What biaxial strain in the (11-20) plane gives ScGaN2 (P3m1) the minimum direct gap we are after

We set out to find which biaxial strain in the (11-20) plane gives ScGaN2 (P3m1) a minimum direct gap of 2.204 eV, within 0.020 eV, by calculating with WC in GPAW 26.7.0. The crystal structures had already been relaxed with PBEsol before these calculations were made. The choice is limited, as the calculations can be carried out only at 0, +1.5, +3 and +4.5 %.

We begin at +3 %, which yields 2.010 eV. Too low, then. Since one result says nothing about the direction of change, a further run follows at +4.5 %, producing 1.802 eV. Drawing a straight line through the two most recent results puts the target near +1.6 %. We run at +1.5 %, the closest setting on offer, and get 2.210 eV. This falls within the tolerance of the target, and the search ends after three runs.